# Search for a target longitudinal speed of sound among crystals of space group P6/mmm

This section searches 11 crystals of space group P6/mmm for a longitudinal speed of sound of 3.917 km/s, with a tolerance of 0.300 km/s. The longitudinal speed of sound of each candidate is computed in turn with Quantum ESPRESSO at the PBEsol level. Known values of mean atomic mass for each candidate are given in the table.

```
candidate  mean atomic mass (u)
MgTi3B8                   21.20
TaB2                      67.52
RhPb                     155.06
YRu3B2                    68.96
NbB2                      38.18
SrPd5                    103.29
LaRu3B2                   77.29
CaZn5                     61.16
VB2                       24.19
NaZn2                     51.25
YCu5                      67.77
```

The choice was guided by earlier results for crystals of space group P6/mmm, in which a higher mean atomic mass mostly comes with a lower longitudinal speed of sound. Starting with YCu5, the calculated longitudinal speed of sound is 5.043 km/s. Since the value is too high, the next candidate should have a higher mean atomic mass. LaRu3B2 (77.29 u) is chosen and gives 6.181 km/s. The value for LaRu3B2 is further from the target than expected from its mean atomic mass, which shows that mean atomic mass is not all that counts. Because the result is too high, SrPd5 is calculated next, as its mean atomic mass of 103.29 u is higher. It gives 4.669 km/s. Too high a value calls for a higher mean atomic mass. The next candidate, RhPb with 155.06 u, gives 4.093 km/s. With this result the search is complete: this crystal is the one required.